### Crystals of space group F-43m: picking one by its maximum zone-centre phonon frequency without LO shift

We search 13 crystals of space group F-43m for a maximum zone-centre phonon frequency without LO shift of 189 cm⁻¹, within 30 cm⁻¹, calculating one candidate at a time with SevenNet-l3i5 in SevenNet.

The table gives the mean atomic mass of each candidate, which we know from the start:

\begin{tabular}{lr}
\hline
candidate & mean atomic mass (u) \\
\hline
Al4CdCuO8 & 29.42 \\
BaLiBiTeO6 & 57.68 \\
Li6AsClO5 & 17.85 \\
HfSiO4 & 45.10 \\
BaSrHfPbO6 & 70.66 \\
ZrSiO4 & 30.55 \\
CoNi2Mo & 68.07 \\
TiSiO4 & 23.32 \\
Fe2CoSn & 72.33 \\
MgAl4SnO8 & 27.07 \\
LaCdCuAu & 127.96 \\
BaSrZrPbO6 & 61.94 \\
Li2GaAu & 70.14 \\
\hline
\end{tabular}

We lean on a trend from earlier results. In crystals of space group F-43m, the ones with a higher mean atomic mass mostly show a lower maximum zone-centre phonon frequency without LO shift, and that tells us where to look.

We begin with LaCdCuAu and get 114 cm⁻¹.

That is too low, so we pick a crystal with a lower mean atomic mass: Fe2CoSn, at 72.33 u, which gives 203 cm⁻¹.

That matches what we want, so this crystal is our answer.